This entry records the search for the share of S replaced by Se at which the volume per atom of W3MoTe2S6 (Pm) reaches 20.167 Å³, within 0.070 Å³. Each run is an r2SCAN+D3(BJ) calculation performed in VASP. Calculations are available only at the following settings: 0, 16.7, 50, 83.3 and 100 %.

The search begins at 0 %, where the result is 19.994 Å³. At the extreme setting used first, the value was too low. This leaves only the settings on one side to be tried. The run at 16.7 % gives 20.324 Å³. The target of 20.167 Å³ is not reached within the tolerance at any available setting. It falls between the values obtained at 0 % and 16.7 %, which are neighbours in the list of settings. The setting 16.7 % gives the nearest value, 20.324 Å³, and linear interpolation suggests about 9 % for the target.